# Searching crystals of four elements for a crystal with a given volume per atom

Target: a volume per atom of 9.3 Å³, within 0.8 Å³, among 11 crystals of four elements. Each candidate is calculated with PBEsol in VASP, one after the other. Each candidate's mean atomic mass is available in advance and appears in the table below.

```json
[
  {"candidate": "AgBiAsI", "structure": "Pmc2_1", "mean atomic mass (u)": 129.7},
  {"candidate": "MgZnCo4O8", "structure": "F-43m", "mean atomic mass (u)": 32.4},
  {"candidate": "Hf2ZnCdO6", "structure": "R3", "mean atomic mass (u)": 63.1},
  {"candidate": "TiV2MoN4", "structure": "P3m1", "mean atomic mass (u)": 37.7},
  {"candidate": "Cd4HgTe2Se3", "structure": "Cm", "mean atomic mass (u)": 114.2},
  {"candidate": "MnAlCdCu", "structure": "P4mm", "mean atomic mass (u)": 64.5},
  {"candidate": "ZrTiSi2Ge2", "structure": "P2", "mean atomic mass (u)": 56.8},
  {"candidate": "YSc3In2N6", "structure": "C2/m", "mean atomic mass (u)": 44.8},
  {"candidate": "K3AuSi3Ge", "structure": "Pmn2_1", "mean atomic mass (u)": 58.9},
  {"candidate": "Sn6TeSe3S4", "structure": "P1", "mean atomic mass (u)": 86.1},
  {"candidate": "Pb2BiPO6", "structure": "P4/mmm", "mean atomic mass (u)": 75.0}
]
```

Earlier results for crystals of four elements show that those with a higher mean atomic mass mostly have a larger volume per atom. The search uses this to choose the next candidate. The first candidate is K3AuSi3Ge, with a volume per atom of 28.8 Å³. To lower the result, the search moves to a lower mean atomic mass, choosing MgZnCo4O8 (32.4 u). Its result is 9.3 Å³. With this value inside the tolerance, the crystal is the one sought, and the workflow finishes after two runs.